## Matching a wanted effective electron mass among crystals that contain carbon

Can one of 11 crystals that contain carbon reach an effective electron mass of 0.28 mₑ? A match within 0.02 mₑ counts. We test candidates one after another with LDA, run in VASP. The atom positions and cell shapes come from an earlier relaxation with r2SCAN. The band gap of every candidate is already known from earlier calculations. Here they are.

```
candidate         band gap (eV)
CuCNO (Cm)                  2.3
ZnCO3 (R-3c)                3.6
CaMgC4 (Cmmm)               1.8
TiSiC2 (P6_3mc)             1.1
MgZn2C3N6 (C2/m)            2.3
SrMgC4 (Cmmm)               1.8
GeC3O8 (C2)                 4.3
Si7PbC8 (Pm)                0.9
Na2CO3 (C2/m)               3.9
ZrSiC2 (R3m)                0.9
BaMgC4 (Cmmm)               1.7
```

Earlier results for crystals that contain carbon show a pattern. Those with a larger band gap mostly have a larger effective electron mass. This guides the choice of the next candidate. For ZnCO3, the first candidate, the effective electron mass is 0.68 mₑ. That is too high. So the next crystal should have a smaller band gap. We pick MgZn2C3N6, with 2.3 eV. It gives 0.75 mₑ. The result for MgZn2C3N6 moved away from the target, against the rule of thumb. So the band gap is not all that counts. The search goes on. To bring the value down, we need a smaller band gap. Si7PbC8 has 0.9 eV and gives 0.27 mₑ. This is the crystal the search was looking for.